## Finding the pressure that gives NaTaN2 (R-3m) the wanted density

I want to find the pressure at which NaTaN2 (R-3m) has a density of 8.31 g/cm³, to within 0.03 g/cm³. The runs use PBEsol in CP2K 2026.2. For reference, the settings that can be run are 0, 2.5, 5, 7.5 and 10 GPa. Values in between cannot be computed directly.

I start at 7.5 GPa, which gives 8.57 g/cm³.

So far the result is too high. It is known that pressure raises the density. That points to 5 GPa as the next setting, and it gives 8.44 g/cm³.

A linear estimate from the last two points puts the target near 2.5 GPa. I run at 2.5 GPa, the closest setting, and get 8.30 g/cm³.

With this result inside the tolerance, the search is complete after three runs.